This section follows a search for the share of Pt replaced by Pd at which the density of PtSi2 (Pnnm) equals 8.0 g/cm³ within 0.2 g/cm³, using HISS in the unnamed plane-wave code. Runs exist for 0, 25, 50, 75 and 100 % and for no other settings, so the question has to be answered on this grid.

We start at 75 % and obtain 6.6 g/cm³.

Too low, then. To learn which way to go, a second run is made at 25 %, and it gives 8.1 g/cm³.

With this value inside the tolerance, the search is complete after two runs.

By interpolation between the runs, exactly 8.0 g/cm³ corresponds to about 28.3 %.